# Dependence of the volume per atom of MgZrF6 (Fm-3m) on pressure

At which pressure does the volume per atom of MgZrF6 (Fm-3m) equal 14.93 Å³, within 0.10 Å³? The question is answered by SevenNet-0+D3(BJ) calculations in SevenNet. The admissible settings for a run are limited to 0, 5, 10 and 20 GPa.

A first calculation at 0 GPa gives a value of 16.32 Å³.

At this stage the result was too high. It is known that pressure lowers the volume per atom. Accordingly, the search moved to 10 GPa, where the calculated value was 14.86 Å³.

As this is within the tolerance of the target value, no further runs were made. The search required two runs.

By interpolation between the calculated points, the setting for exactly 14.93 Å³ is about 9.52 GPa.